At what share of Si replaced by Ge does the volume per atom of SiC (zinc blende) come to 11.132 Å³, within a tolerance of 0.080 Å³? Calculations with PBEsol in VASP are used to find out. For this question the available runs cover 0, 25, 50, 75 and 100 % only.

The opening run is made at 25 % and comes out at 10.717 Å³. The value lies below the target. With only one point it is unclear in which direction to move, so the next run is at 0 %. It gives 10.354 Å³.

A linear estimate from the last two results puts the target near 54 %, so the next run is at 50 %, the closest setting available, and gives 11.094 Å³. This result lies within the tolerance, and the search ends.